Goal: find the biaxial strain in the (110) plane at which AlCu3 (Fm-3m) has a strain normal to the plane of 0.431 %, give or take 0.090 %. Method: PBEsol in VASP. The settings we could run are -1.5, -0.75, +0.75 and +1.5 %. Nothing in between was computed.

First run at +1.5 %: −0.903 %.

The value so far is too low. Since a crystal that is stretched in a plane usually gets thinner across it, the next run goes to −0.75 %, which gives 0.481 %. Good enough. The search ends here, after two runs in total.